Of 12 films with (100) faces, we looked for one with an electron affinity of 4.03 eV to within 0.10 eV, calculating the electron affinity with r2SCAN in GPAW 26.7.0 for one candidate at a time.

From earlier calculations, the candidates had the following values of band gap:

```
candidate        crystal structure              film  band gap (eV)
AlGa2Sb3(100)                I-4m2             4.4 Å            1.3
SiGe4(100)                    C2/m  11.5 Å, H-capped            1.3
MgCd2S3(100)                Pmn2_1             8.2 Å            2.6
Sr2MgWO6(100)                 I4/m             5.6 Å            3.1
Al2InSb3(100)                I-4m2             8.9 Å            1.0
InI(100)                      Cmcm             7.1 Å            2.0
SrBrF(100)                  P4/nmm             8.3 Å            5.0
Ga3Sb2As(100)                I-4m2             6.3 Å            0.2
B3Sb2As(100)                  Imm2             3.6 Å            1.1
AlGa2SbAs2(100)              I-4m2             6.2 Å            0.3
Ga2InSbAs2(100)               Imm2             8.4 Å            1.2
AlIn2Sb3(100)                I-4m2             9.2 Å            1.0
```

In earlier results for films with (100) faces, the electron affinity was mostly smaller when the band gap was larger. The candidates were chosen with this in mind.

First, AlGa2Sb3(100) was calculated and gave 3.91 eV. This was too low, so the next candidate had a smaller band gap: B3Sb2As(100), at 1.1 eV. It gave 4.08 eV. With this result the crystal was identified, and the search was complete.